We want to find, among 11 films that contain strontium, one with an ionisation energy of 7.510 eV (within 0.200 eV). Each candidate is calculated in turn using PBEsol in Quantum ESPRESSO 7.5.

The band gap values below come from earlier calculations, one for each candidate.

```
candidate         crystal structure                    film  band gap (eV)
Sr3As4(010)                    Fdd2                   4.4 Å           1.05
SrCd2As2(0001)                P-3m1                   7.3 Å           0.23
Sr2MgB2S6(100)                 C2/m                  14.5 Å           1.47
SrCu2S2(100)                 I4/mmm                  11.2 Å           0.33
SrCl2(010)                     Pnnm                  13.3 Å           5.03
SrO(110)                  rock salt                   7.2 Å           1.92
SrZn2SbAs(11-20)               P3m1                   6.5 Å           0.59
SrPbF4(110)                       –  8 Å, Pb at the surface           4.39
BaSrTiSnO6(100)                 I-4                   8.5 Å           2.31
SrGeF6(110)                   Fm-3m                  11.9 Å           4.83
Sr2HfSnO6(100)                 I4/m                   8.5 Å           2.53
```

In films that contain strontium, the band gap and ionisation energy have tended to move together in earlier results: a larger band gap mostly means a higher ionisation energy. That guides the search. The first candidate, SrCu2S2(100), gives 3.830 eV. That is too low, so the next candidate should have a larger band gap: SrPbF4(110), with 4.39 eV. It gives 6.178 eV. The value is below the target. A crystal with a larger band gap is needed, so I took SrCl2(010) (band gap of 5.03 eV), and it gives 7.533 eV. With this result the crystal counts as a match for 7.510 eV, and no further candidates need to be checked.